Which of these 10 crystals of four elements reaches a degree of spin polarisation near the Fermi level of 38.72 %, within 3.00 %? Candidates are calculated singly with PBE in VASP 6.6.1.

Below, mean nearest-neighbour distance for each candidate, taken from earlier calculations.

```
candidate	structure	mean nearest-neighbour distance (Å)
LiGd2ZnIn2	P-6m2	2.9476
SrFeS2N	P4/mmm	2.2954
MnGaCuPt	F-43m	2.6435
FeNiPtMo	P4mm	2.6033
La2AlNiO6	R-3	2.0291
Pr2VCrO6	P4/mmm	2.0918
Ba2TaMnO6	P4/mmm	2.1588
Co2PdIrGe2	P-6m2	2.5080
ZrTiNbO6	P3m1	2.1099
Ba2VSiO6	P4/mmm	2.0627
```

Guide: in earlier results for crystals of four elements, the degree of spin polarisation near the Fermi level is mostly lower where the mean nearest-neighbour distance is larger.

1. Candidate 1 is LiGd2ZnIn2, which gives 18.16 %.
2. This is too low, so a crystal with a smaller mean nearest-neighbour distance comes next: MnGaCuPt, with a mean nearest-neighbour distance of 2.6435 Å. It gives 24.72 %.
3. To bring the value up, we choose a smaller mean nearest-neighbour distance. Co2PdIrGe2 has 2.5080 Å and gives 37.94 %.

So Co2PdIrGe2 is the crystal sought: 37.94 %, found after three runs.